The task was to determine the strain along [11-20] under uniaxial stress that brings the mean nearest-neighbour distance of LaFeO3 (R-3c) to 2.0896 Å within 0.0004 Å. I used r2SCAN in the unnamed plane-wave code for this. Runs are possible only at the following settings: -2, -1, 0, +1 and +2 %.

The first run, at 0 %, gave 2.0884 Å. It is known that stretching a crystal usually moves its atoms apart. As the value was too low, the next run used +1 %, and the result was 2.0895 Å. With this result the target is met within the tolerance, after two runs.